For Ir (fcc), the biaxial strain in the (110) plane is sought that brings the in-plane stress to −27.318 GPa, within 2.000 GPa, using r2SCAN calculations in VASP 6.6.1. Only the settings -3, -1.5, +1.5 and +3 % can be computed.

The search starts at −1.5 %, which gives −12.859 GPa.

So far the result is too high. Because more stretching needs more tensile stress, the search moves to −3 %. The result there is −27.111 GPa.

That result meets the target of −27.318 GPa within the tolerance. The search stops after two runs.